This section looks for a crystal among 10 crystals that contain vanadium whose formation energy is -0.52 eV/atom, give or take 0.07 eV/atom. Candidates are calculated one by one with LDA in the unnamed plane-wave code. Each candidate's mean nearest-neighbour distance has been calculated before, and the values are gathered here.

| candidate | structure | mean nearest-neighbour distance (Å) |
|---|---|---|
| TiTaNbVO8 | Cm | 1.88 |
| TiVPb2Se6 | Pmm2 | 2.46 |
| ZrVSiN | R3m | 2.20 |
| HfTiVN3 | P3m1 | 2.10 |
| RbVFeO6 | Imma | 1.92 |
| VPt3 | Cu3Au type | 2.72 |
| RbVCrO6 | Imma | 1.92 |
| Ta3V2N5 | Amm2 | 2.12 |
| V2IrRuO8 | P2/m | 1.89 |
| TaVSi4 | P2 | 2.48 |

Earlier work on crystals that contain vanadium suggests a helpful rule for them: where the mean nearest-neighbour distance is larger, the formation energy is mostly higher as well. This guides the choice.

1. The search opens with HfTiVN3, and its formation energy is -1.83 eV/atom.
2. The last result is too low, which points to a crystal with a larger mean nearest-neighbour distance. For TaVSi4, with 2.48 Å, we get -0.55 eV/atom.

That settles it: this is the crystal the search set out to find.